Using MACE with MACE-MPA-0, we look for the biaxial strain in the (10-10) plane at which the volume per atom of Ti3Co3SiGe2 (P-6) comes to 13.74 Å³, to within 0.02 Å³. At settings other than -1.5, -0.75, 0, +0.75 and +1.5 %, no runs can be done.

At 0 %, the first run gives 13.54 Å³. It is known that stretching a crystal usually gives it more volume. With the current value too low, that points to +0.75 %, and the run there gives 13.63 Å³. Following a straight line through the last two runs leads to about +1.67 %. At +1.5 %, nearest to that, the result is 13.73 Å³. The target of 13.74 Å³ is met within the tolerance, and the search is complete after three runs.

All runs described above are listed below in the order in which they were made.

\begin{tabular}{lr}
\hline
strain (\%) & volume per atom (Å³) \\
\hline
0 & 13.54 \\
0.75 & 13.63 \\
1.5 & 13.73 \\
\hline
\end{tabular}